Finding a target band gap among crystals of space group P-42_1m

Target band gap: 1.37 eV, within 0.09 eV. Candidates: 11 crystals of space group P-42_1m. Calculated one by one, PBE, SIESTA. Relaxation was done separately, with PBEsol.

Table of candidates with their known mean atomic mass:

| candidate | mean atomic mass (u) |
|---|---|
| MgTaNbO6 | 44 |
| SiGeO4 | 27 |
| HfTiO4 | 48 |
| TiGeO4 | 31 |
| Cu3Se2 | 70 |
| TiWO4 | 49 |
| CrWO4 | 50 |
| TaVO4 | 49 |
| TaMoO4 | 57 |
| HfVO4 | 49 |
| VAlO4 | 24 |

Earlier results on crystals of space group P-42_1m: as the mean atomic mass rises, the band gap mostly falls. A higher mean atomic mass usually means a smaller band gap. This guides which candidate to try.

First candidate: TiWO4. Band gap: 0.00 eV. This is below the target, so a crystal with a lower mean atomic mass is next: TiGeO4, with 31 u. It gives 1.42 eV. That matches the target of 1.37 eV. This is the crystal we looked for.